# The thickness of a film with (110) faces at which AlN (zinc blende) reaches a desired electron affinity

This search asks which thickness of a film with (110) faces gives AlN (zinc blende) an electron affinity of 3.02 eV, to within 0.02 eV. Each step is a PBEsol calculation in VASP. Only the settings 6.2, 9.3, 12.4 and 15.5 Å are available for calculation.

We start at 6.2 Å and obtain 3.31 eV. The search starts at an extreme setting, and the value there is too high. That leaves only one direction to go. Setting 12.4 Å comes next and yields 3.01 eV. That meets the target of 3.02 eV within the tolerance, so no further runs are needed.